The aim is to find, among 10 crystals that contain nitrogen, one with a refractive index of 3.14 (tolerance 0.04). Candidates are calculated one by one using LDA in Quantum ESPRESSO 7.5. All structures were relaxed with PBE in an earlier step, and were not relaxed again for these calculations.

The candidates and their minimum direct gaps, as obtained in earlier calculations, are as follows:

| candidate | minimum direct gap (eV) |
|---|---|
| Li2HfN2 (P-3m1) | 2.607 |
| BN (zinc blende) | 8.704 |
| AlGaInN3 (P3m1) | 1.759 |
| Li2ZrN2 (P-3m1) | 2.312 |
| YScInN3 (P3m1) | 1.955 |
| ScAl2InN4 (P3m1) | 1.601 |
| ScGaInN3 (P3m1) | 1.518 |
| KNO3 (R3m) | 2.872 |
| GaN (zinc blende) | 1.560 |
| AlN (zinc blende) | 4.043 |

The choice was guided by earlier results for crystals that contain nitrogen: where the minimum direct gap is larger, the refractive index is mostly lower. Starting with AlN, the calculated refractive index is 2.14. To bring the value up, a candidate with a smaller minimum direct gap is needed. ScGaInN3, whose minimum direct gap is 1.518 eV, gives 3.16. The result lies within the tolerance, which makes this the crystal being looked for.